We look for a crystal with a substitution energy of −3.173 eV, allowing 0.200 eV, among 10 point defects in crystals that contain scandium. One candidate at a time is calculated with MACE-MPA-0 in MACE.

Previous calculations provide the change in volume per atom of each candidate. They are listed in the table below.

```
candidate	crystal structure	defect	change in volume (%)
YScGaN3	P3m1	Sn-doped, cell of 24 atoms	2.007
ScAlIn2O6	R3	Zn-doped, cell of 40 atoms	2.052
La2ScInO6	P2_1/c	Pb-doped, cell of 40 atoms	1.899
Sc3InN4	P4/mmm	O-doped, cell of 32 atoms	-0.407
ScIr2	cubic Laves	Mg-doped, cell of 24 atoms	-0.402
BaScGeH	P-6m2	Cs-doped, cell of 32 atoms	1.812
ScAg	CsCl type	Zr-doped, cell of 32 atoms	0.032
Y2ScAlN4	R-3m	C-doped, cell of 32 atoms	1.120
Sc3In2N5	C2/m	Cd-doped, cell of 30 atoms	0.634
YSc3InN5	R3m	O-doped, cell of 30 atoms	-0.311
```

To choose among the candidates, we use what earlier results for point defects in crystals that contain scandium show: a larger change in volume per atom mostly comes with a higher substitution energy. The first candidate is C-doped Y2ScAlN4, with a substitution energy of 3.200 eV. Because this is too high, we try O-doped Sc3InN4, which has a smaller change in volume per atom (−0.407 %), and obtain −3.062 eV. This crystal is the one that was looked for, so the search ends here.